At which share of S replaced by Se does the lattice parameter b of Zn2CdHgS4 (Pm) come to 4.149 Å, within 0.007 Å? We answer this with Stillinger-Weber calculations in LAMMPS. Calculations are available only at 0, 25, 50, 75 and 100 %.

At 50 %, the first calculation yields 4.058 Å. The result lies below the target. To establish the direction, a second run at 25 % is needed, and it gives 4.024 Å.

We reverse direction to 75 %, since the previous step led away from the target. This gives 4.099 Å. The direction was correct but the step too small. The run at 100 %, beyond the last one, yields 4.147 Å. This result lies within the tolerance, which ends the search after four runs.

All runs are collected in the table below, in the order of execution.

| share replaced (%) | b (Å) |
|---|---|
| 50 | 4.058 |
| 25 | 4.024 |
| 75 | 4.099 |
| 100 | 4.147 |